Determination of the biaxial strain in the (001) plane that gives NaBr (rock salt) a specified mean nearest-neighbour distance

Calculations with AM05 in VASP 6.6.1 are used to find the biaxial strain in the (001) plane at which the mean nearest-neighbour distance of NaBr (rock salt) comes to 2.8913 Å, to within 0.0050 Å. Calculations are available only at -3.6, -2.4, -1.2 and 0 %.

Starting at 0 %, the calculation gives 2.9997 Å.

Because stretching a crystal usually moves its atoms apart, a value that is too high points to -1.2 % as the next setting. This run gives 2.9638 Å.

On a linear estimate from the last two points, the target would be met at about -3.6 %. A run at -3.6 %, the nearest setting available, gives 2.8918 Å.

The result meets the target of 2.8913 Å within the tolerance, so the search stops after three runs.

A complete list of the runs, in the order in which they were made, is given in the table below.

```
strain (%),mean nearest-neighbour distance (Å)
0,2.9997
-1.2,2.9638
-3.6,2.8918
```